PBEsol calculations in VASP locate the biaxial strain in the (001) plane that gives AlGa7Sb2P6 (Pm) a volume per atom of 21.2 Å³, within 0.1 Å³. We can run calculations only at -3, -2, -1 and 0 %.

The first run, at -2 %, gives 21.5 Å³.

The current result is too high, and stretching a crystal usually gives it more volume. The search therefore tries -3 % next and obtains 21.2 Å³. This is close enough to 21.2 Å³ to meet the tolerance, so no further runs follow.